The goal is the strain along [010] under uniaxial stress at which YAl2N3 (Cmc2_1) has a uniaxial stress of -3.126 GPa, to within 0.300 GPa. Each run uses SevenNet-0+D3(BJ) in SevenNet. The available settings are -2, -1, +1 and +2 %. No others can be computed.

The first setting tried is +1 %. It yields 1.534 GPa. Current value: too high. Because more stretching needs more tensile stress, we move to -2 %. Result: -2.950 GPa. This meets the target, -3.126 GPa, within the tolerance. The search took two runs.